# Searching among crystals of space group Cmmm that contain oxygen for a chosen volume per atom

The search covers 13 crystals of space group Cmmm that contain oxygen, with the goal of a volume per atom of 12.133 Å³ within 0.200 Å³. One candidate at a time is calculated with PBEsol, run in SIESTA 5.4.2.

Each candidate's mean atomic mass, which is already available, is given in the table below.

| candidate | mean atomic mass (u) |
|---|---|
| Ba3Zr2SnO9 | 57.14 |
| Mg3ZnO4 | 25.29 |
| Ca3ZrSn2O9 | 39.52 |
| W2S3O3 | 63.98 |
| MgCd3O4 | 53.19 |
| HfTiSi2O8 | 34.21 |
| TiTaO4 | 48.80 |
| VCoO4 | 28.98 |
| RuGeO4 | 39.62 |
| La2YTaO7 | 59.97 |
| TiGeO4 | 30.75 |
| VCrO4 | 27.82 |
| W2MoO9 | 50.64 |

Earlier results for crystals of space group Cmmm that contain oxygen show that those with a higher mean atomic mass mostly have a larger volume per atom. This trend guides the choice of the next candidate. The first candidate is VCrO4, and its volume per atom comes out as 9.492 Å³. To raise the value toward the target, we move to a higher mean atomic mass with RuGeO4, whose mean atomic mass is 39.62 u. Its result is 10.141 Å³. Since the last result is too low, TiTaO4 is chosen next for its higher mean atomic mass of 48.80 u. The calculation gives 11.070 Å³. A straight line through the last two results puts the target at a mean atomic mass of about 59.30 u. Of the crystals left, La2YTaO7 comes nearest (59.97 u), and it gives 14.529 Å³. Joining the last two results with a straight line points to a mean atomic mass of about 52.23 u. Among those still untried, MgCd3O4 (53.19 u) is nearest, and its result is 12.106 Å³. The result falls within the tolerance, so this crystal is the one sought, found after five runs.